Which of 10 crystals that contain tungsten has a minimum direct gap of 1.36 eV, within 0.02 eV? The minimum direct gap is calculated for one candidate at a time with PBE+D3(BJ) in GPAW.

Known formation energies from earlier calculations, one per candidate:

| candidate | formation energy (eV/atom) |
|---|---|
| WMoO4 (P-3m1) | −1.896 |
| WMoTeSe3 (Pmc2_1) | −0.500 |
| WSe3 (P4/ncc) | −0.023 |
| WMoTeSe3 (P2/m) | −0.500 |
| W2TeS3 (Pmc2_1) | −0.721 |
| WSeS (C2/m) | −0.762 |
| WSe2 (P6_3/mmc) | −0.562 |
| WMoSe4 (P-3m1) | −0.623 |
| W2Se3S (C2/m) | −0.661 |
| W2MoSe2S4 (Cm) | −0.861 |

Earlier results for crystals that contain tungsten show that those with a higher formation energy mostly have a smaller minimum direct gap. This guides the choice. The first calculation, for W2MoSe2S4, gives a minimum direct gap of 1.46 eV. The result lies above the target. A crystal with a higher formation energy comes next, W2TeS3 (−0.721 eV/atom), and gives 1.22 eV. A straight line through the two latest results reaches the target at a formation energy near −0.803 eV/atom. WSeS has the closest formation energy of the remaining crystals, −0.762 eV/atom, and yields 1.36 eV. This crystal is the one that was looked for, so the search ends after three runs.